### The band gap across crystals that contain antimony: a search for a set value

Among 15 crystals that contain antimony, one with a band gap of 0.83 eV to within 0.03 eV is sought. Candidates are calculated one after another, using PBE in CP2K. Geometries were taken from a prior relaxation with PBEsol. The table below gives the known mean atomic mass of every candidate.

| candidate | mean atomic mass (u) |
|---|---|
| Ga5SbAs2P2 (I-4m2) | 68 |
| In2Au3Pd2Sb3 (P2/m) | 140 |
| Al2Ga3Sb5 (R3m) | 87 |
| Ga4SbAs3 (Cm) | 78 |
| YGa2Sb2N5 (I-4m2) | 54 |
| AlFe2SbO6 (R3) | 36 |
| Mn2Au2SbAs (P4mm) | 117 |
| Al5Sb2P3 (I-4m2) | 47 |
| LiZnSb (P6_3mc) | 65 |
| FeSbS (P2_1/c) | 70 |
| InGe2Sb3Te4Se4 (Cm) | 104 |
| AlB2Sb3 (I-4m2) | 69 |
| Zr3Fe4Sb2 (P-62m) | 82 |
| Al2Ga3Sb2P3 (R3m) | 60 |
| Li5SbO (F-43m) | 25 |

Among crystals that contain antimony, a higher mean atomic mass has in earlier results mostly gone with a smaller band gap, and the choice is made accordingly. For the first candidate, Ga5SbAs2P2, the band gap comes out as 0.51 eV. With the value too low, the next choice is AlFe2SbO6, whose mean atomic mass of 36 u is lower. The calculation gives 0.24 eV. The value for AlFe2SbO6 runs counter to the rule of thumb and moves away from the target. Factors other than the mean atomic mass evidently contribute, and further candidates are examined. As the result lies below the target, Li5SbO is chosen next for its lower mean atomic mass of 25 u. It yields 0.82 eV. The result agrees with the target of 0.83 eV within the tolerance, and this crystal is therefore the one that was sought.